The question was which of 11 crystals of space group R-3m that contain nitrogen had a net spin moment per atom of 0.38 μB, within 0.01 μB. We calculated the net spin moment per atom one candidate at a time, with PBEsol in Quantum ESPRESSO 7.5. Earlier work had computed the density of states near the Fermi level for all candidates. The values follow.

```
candidate  DOS within 0.2 eV of the Fermi level (states/eV per atom)
Fe2NF                                                          0.647
NbCrN2                                                         0.511
Hf3Cr2N5                                                       0.263
ZrCrN2                                                         0.213
TiCrN2                                                         0.310
CrMoN2                                                         0.642
TaCrN2                                                         0.484
ZrCoN2                                                         0.638
CrWN2                                                          0.542
Mn2NF                                                          0.736
Hf2Cr3CN4                                                      0.533
```

The choice followed earlier results for crystals of space group R-3m that contain nitrogen. In these, the net spin moment per atom was mostly larger where the density of states near the Fermi level was higher. First came Hf2Cr3CN4. Its net spin moment per atom was 0.71 μB. Too high. The next candidate needed a lower density of states near the Fermi level. Hf3Cr2N5 had 0.263 states/eV per atom and gave 0.38 μB. This crystal met the target of 0.38 μB. The search ended.